Our target is a Debye temperature of 224.45 K, with a tolerance of 20.00 K, somewhere among 11 crystals of space group P2/m. We calculate the candidates one by one with SevenNet-l3i5 in SevenNet.

The table below lists the mean nearest-neighbour distance of every candidate, as known from earlier calculations.

```
candidate     mean nearest-neighbour distance (Å)
FeNiPt2                                    2.6564
GaInSe2                                    2.8264
Cr2FeCoMo2B4                               2.0791
FeCo2Ni                                    2.4985
FeCo2Pt                                    2.5887
YSc2AlN4                                   2.2345
LuYF6                                      2.2252
Hf2TiTaO8                                  2.0303
FeCo2Pd                                    2.5911
Sc2AlIn3N6                                 2.2215
CsLuSeS                                    2.9566
```

In earlier results for crystals of space group P2/m, the Debye temperature has mostly been lower where the mean nearest-neighbour distance is larger, so the mean nearest-neighbour distance serves as a guide for picking candidates.

We start with LuYF6, which gives 385.68 K.

That is too high, so the next candidate has a larger mean nearest-neighbour distance: FeCo2Pt, with 2.5887 Å. It gives 363.26 K.

The result is above the target. We move to a crystal with a larger mean nearest-neighbour distance, CsLuSeS at 2.9566 Å, and obtain 210.72 K.

This is the crystal the search was looking for.